# Adjusting biaxial strain in the (001) plane to reach a given in-plane stress in Pt (fcc)

For Pt (fcc), the biaxial strain in the (001) plane giving an in-plane stress of 2.7 GPa, within 0.6 GPa, is located through SevenNet-l3i5 calculations in SevenNet. The available settings are limited to -3, -1.5, +1.5 and +3 %. No other values can be run.

A first calculation at -3 % yields -7.2 GPa.

More stretching needs more tensile stress. As the value is too low, -1.5 % is the next setting to try. It gives -3.1 GPa.

A straight line through the last two runs reaches the target near +0.6 %. The nearest available setting, +1.5 %, gives 2.4 GPa.

That meets the target within the tolerance. The search stops here after three runs.